We want the biaxial strain in the (0001) plane at which PtSn3Se8 (P-3m1) has a mean nearest-neighbour distance of 2.674 Å. A deviation of up to 0.002 Å is acceptable. The calculations use rev-vdW-DF2 in VASP. Runs are available only at -2, -1, 0, +1 and +2 %.

At 0 %, the first run yields 2.695 Å. At this point the value is too high. A known fact helps here: stretching a crystal usually moves its atoms apart. It points the search toward -2 %. The value for -2 % is 2.675 Å. That result is close enough to the target of 2.674 Å. The search stops here.